Among 13 crystals of space group I4/m, which one has an elastic constant C13 of 186.8 GPa, within 7.0 GPa? We calculate the elastic constant C13 one candidate at a time with SevenNet-l3i5 in SevenNet. The earlier calculations give us the formation energy of every candidate, as the table shows:

```
candidate  formation energy (eV/atom)
Ba2HfPbO6                      -2.545
Ta4VN5                         -0.980
Nb4VN5                         -0.929
Co2NiPt12                      -0.073
Hf4CrN5                        -1.470
Zr5Se4                         -1.181
Zr4HfO10                       -3.315
Nb5Se4                         -0.676
Zr4CrN5                        -1.370
CrNi4                          -0.084
Sr4CaO5                        -2.757
Ti5Se4                         -1.092
Mg4ZnO5                        -2.425
```

For crystals of space group I4/m, earlier results show that the formation energy and the elastic constant C13 mostly rise together, with a higher formation energy going along with a higher elastic constant C13, and that guides the search.

We start with Ti5Se4, and its elastic constant C13 comes out as 55.5 GPa.

Since that is too low, CrNi4, with a higher formation energy of -0.084 eV/atom, is next. Result: 190.3 GPa.

So the search stops here, since this crystal is the one we were after, found after two runs.